Which of the crystals of space group R3m has the wanted effective hole mass?

The task is to find, among 13 crystals of space group R3m, a crystal whose effective hole mass is 0.194 mₑ. A deviation of 0.020 mₑ is allowed. The calculations use GLLB-SC in GPAW 26.7.0, one crystal after another. The structures used here come from an earlier relaxation with PBEsol. Each candidate's minimum direct gap is known from earlier calculations and is shown in the table.

```
candidate  minimum direct gap (eV)
ZnPbSeS                        2.6
AlInAs2                        1.4
MgZnSe2                        3.0
AlBP2                          2.0
HfTiPb2O6                      4.4
MgZnSeS                        3.4
ZnCdTeSe                       1.5
AlBAs2                         0.9
BeHgS2                         1.9
BeCdSeS                        3.4
ZnHgSeS                        1.0
ZnSiCS                         3.1
NaCNO                          8.4
```

What do earlier results tell us? For crystals of space group R3m, the effective hole mass is mostly larger when the minimum direct gap is larger. We pick candidates with this in mind. The first candidate is BeCdSeS. Its effective hole mass comes out as 0.453 mₑ. We are too high. A crystal with a smaller minimum direct gap should help. ZnPbSeS has 2.6 eV and gives 0.682 mₑ. The value for ZnPbSeS went away from the target. The minimum direct gap is clearly not the only factor. The search continues. We are too high. A crystal with a smaller minimum direct gap should help. ZnHgSeS has 1.0 eV and gives 0.188 mₑ. So this is the crystal we wanted. The search took three runs.